## Lattice parameter a of Pb4Te2SeS (C2/m) and the share of Pb replaced by Sn required for a given value

Which share of Pb replaced by Sn gives Pb4Te2SeS (C2/m) a lattice parameter a of 4.352 Å, to a tolerance of 0.004 Å? Runs with PBEsol in VASP settle the question. Calculations are available at the following settings only: 0, 37.5, 62.5, 87.5 and 100 %.

The first calculation, at 100 %, yields 4.298 Å. The search began at the end of the range. That first value was too low. So the remaining settings all lie on one side. Next comes 87.5 %, which gives 4.312 Å.

Linear estimation from the last two runs suggests 52 %. Taking the nearest available setting, 62.5 %, one obtains 4.350 Å. That result lies within the tolerance, and the search is complete.

Table of runs, in order of execution:

| share replaced (%) | a (Å) |
|---|---|
| 100 | 4.298 |
| 87.5 | 4.312 |
| 62.5 | 4.350 |